### The biaxial strain in the (010) plane that gives NaHO (Pbcm) a chosen band gap

The target is a band gap of 3.43 eV for NaHO (Pbcm), within 0.01 eV. The setting to vary is biaxial strain in the (010) plane. Each run uses PBEsol in Quantum ESPRESSO 7.5. The settings at which a calculation may be performed are restricted to -0.75, 0, +0.75 and +1.5 %.

A first calculation at 0 % gives 3.36 eV. The value is too low. With one run, the direction is open. A second run at -0.75 % yields 3.43 eV. This result is within the tolerance. In total the search used two runs.